**Matching a target minimum direct gap within a set of crystals that contain selenium**

For 11 crystals that contain selenium, the minimum direct gap is computed candidate by candidate with HSEsol in VASP 6.6.1 until one reaches 2.379 eV within 0.090 eV. All structures had been relaxed with PBEsol prior to these calculations.

For guidance, the already known mean atomic mass of the candidates is tabulated below.

| candidate | structure | mean atomic mass (u) |
|---|---|---|
| Cd3TeSe2 | P3m1 | 103.80 |
| ScSnSe2I | I-4m2 | 89.70 |
| MgCd3SeS3 | R3m | 67.09 |
| HgPbSe2 | P3m1 | 141.43 |
| Ge3TeSeS | Cm | 76.09 |
| ZnHgTeSe | Pmm2 | 118.14 |
| ScTlSe2 | R-3m | 101.82 |
| HfSnSe2S2 | C2 | 86.54 |
| TeSe | C2 | 103.29 |
| Mg4TeSe2S | Pm | 51.85 |
| BaSeO3 | P2_1/m | 52.86 |

For crystals that contain selenium, a smaller minimum direct gap is mostly found together with a higher mean atomic mass, according to earlier results. Candidates are chosen accordingly.

Starting with Ge3TeSeS, the minimum direct gap is 0.551 eV. The result is too low. Next is a crystal with a lower mean atomic mass: BaSeO3, with 52.86 u. It gives 5.119 eV. The last two points, taken as linear, give a mean atomic mass of about 66.79 u for the target. The nearest remaining candidate, MgCd3SeS3 with 67.09 u, gives 2.372 eV. With this result, the crystal matching the target of 2.379 eV is found.